**Finding the pressure at which NaMnPO4 (Pnma) reaches a given lattice parameter c**

Calculations with MACE-MPA-0 in MACE are used to find the pressure that brings the lattice parameter c of NaMnPO4 (Pnma) to 4.958 Å, within 0.008 Å. Calculations are available only at the following settings: 0, 3, 6, 9 and 12 GPa.

Starting at 0 GPa, the value comes out as 5.079 Å. The result is too high, and because pressure usually shortens the lattice parameters, the next setting is 3 GPa. It yields 5.033 Å. By a linear estimate, the target lies at about 7.9 GPa. The next run uses the nearest available setting, 9 GPa, and gives 4.955 Å. With this value inside the tolerance, the search is complete after three runs.

The runs described above are listed below in the order in which they were made.

| pressure (GPa) | c (Å) |
|---|---|
| 0 | 5.079 |
| 3 | 5.033 |
| 9 | 4.955 |